We want the mean nearest-neighbour distance of ZrTi2NbSi4 (Pmmm) to equal 2.594 Å, within 0.001 Å. The setting we vary is the strain along [001] under uniaxial stress. Each run is a PET-OMAD-S calculation in UPET 0.3.1. Only the following settings can be chosen for a run: 0, +0.8, +1.6 and +2.4 %.

Let us start with +1.6 %. The result is 2.604 Å. The current value is too high. Here the physics helps, since stretching a crystal usually moves its atoms apart. The next setting is therefore +0.8 %. It gives 2.599 Å. A linear estimate from the last two runs points to about 0.00 %. We cannot use that exact value. The closest setting is 0 %, and it gives 2.594 Å. The result is close enough to the target of 2.594 Å. We can stop the search now.